This section describes a search for the strain along [11-20] under uniaxial stress that brings the volume per atom of MoSeS (R3m) to 19.56 Å³, within a tolerance of 0.02 Å³. All runs used rev-vdW-DF2 in CP2K. The setting can take only the values -2, -1, 0, +1 and +2 %, and no other values were available for the calculations.

The search begins at 0 %, with a result of 19.37 Å³. At this point the value is too low. It is known that stretching a crystal usually gives it more volume. Following this, we chose +1 %, which gives 19.46 Å³.

Fitting a straight line to the last two points gives an estimate of about +2.1 %. The next run is at the nearest available setting, +2 %, and gives 19.56 Å³. That result lies within the tolerance, so the search stops after three runs.